The search covers 12 films with (100) faces, with a target minimum direct gap of 1.7 eV and a tolerance of 0.1 eV. Calculations are made with PBEsol in VASP 6.6.1, one candidate at a time. From previous calculations, the mean nearest-neighbour distance is available for each candidate. These values are given below.

| candidate | crystal structure | film | mean nearest-neighbour distance (Å) |
|---|---|---|---|
| CsCSN(100) | Pnma | 4.0 Å | 1.757 |
| NaNO2(100) | Imm2 | 7.1 Å | 1.540 |
| Al2Ga2InAs5(100) | I-4m2 | 8.1 Å | 2.460 |
| Ga2InAs2P(100) | Imm2 | 4.1 Å | 2.377 |
| Zn2GeSn2O8(100) | C2/m | 10.4 Å | 1.939 |
| MgZnHgTe3(100) | Imm2 | 8.9 Å | 2.683 |
| Sr2HfTiO6(100) | I4/m | 5.6 Å | 2.005 |
| Ga3As2P(100) | Imm2 | 3.9 Å | 2.336 |
| Ga2InSb3(100) | Imm2 | 8.8 Å | 2.672 |
| YAgTe2(100) | P-42_1m | 6.9 Å | 2.804 |
| Sr4MgZnN4(100) | Cmmm | 5.4 Å | 2.149 |
| Sc3AlN4(100) | I4/mmm | 8.8 Å | 2.099 |

For films with (100) faces, earlier calculations indicate that the minimum direct gap is mostly smaller where the mean nearest-neighbour distance is larger. Candidates are selected with this in mind. The search starts with YAgTe2(100), for which 1.3 eV is obtained. Since the value is too low, MgZnHgTe3(100) is calculated next for its smaller mean nearest-neighbour distance of 2.683 Å. The result is 1.3 eV. Too low. A smaller mean nearest-neighbour distance is chosen next, that of Al2Ga2InAs5(100) (2.460 Å), which yields 1.1 eV. Contrary to the rule of thumb, Al2Ga2InAs5(100) lies further from the target, which shows that the mean nearest-neighbour distance alone does not decide. The search goes on. Since the value is too low, Ga3As2P(100) is calculated next for its smaller mean nearest-neighbour distance of 2.336 Å. The result is 1.8 eV. This crystal is therefore the one that was sought, and the search ends.